This search finds the pressure that brings the density of Y (hcp) to 5.007 g/cm³, with a tolerance of 0.030 g/cm³. All runs were done with PBEsol in ABINIT 10.8.3. For this question, the choice is limited to 0, 1.5, 3, 4.5 and 6 GPa, since those are the only settings at which runs are possible.

Run 1 is at 0 GPa and yields 4.703 g/cm³. At this point the result is too low. It is known that pressure raises the density. Following that, the next run uses 3 GPa, and the value there is 5.025 g/cm³. That result is close enough to the target, and the search ends. An interpolation between the runs places an exact 5.007 g/cm³ at about 2.83 GPa.